We determine the thickness of a hydrogen-capped film with (10-10) faces at which the band gap of Ge3Sn (P-3m1) reaches 1.3 eV within 0.1 eV, using r2SCAN calculations in GPAW. The accessible settings are limited to 3.6, 7.2, 10.8 and 14.4 Å.

The first run, at 7.2 Å, gives 0.8 eV. The value falls short of the target. Since a single run gives no direction, we try 14.4 Å next, obtaining 0.4 eV. Reversing direction, we run at 3.6 Å and obtain 1.4 eV. This value is within the tolerance, and the search stops here after three runs.